SiGe3C (R3m): reaching a set volume per atom by adjusting strain along [0001] under uniaxial stress

This part concerns SiGe3C (R3m). Using PBEsol calculations in VASP, I search for the strain along [0001] under uniaxial stress at which its volume per atom is 17.654 Å³, give or take 0.020 Å³. For this question I am limited to the settings -3, -2, -1 and 0 %, and I cannot place runs between them.

I started at 0 %, which gives 17.764 Å³.

The value so far was too high. Since stretching a crystal usually gives it more volume, I moved to -1 %, on the side this points to, and obtained 17.659 Å³.

This result lies within the tolerance, and I ended the search at this point.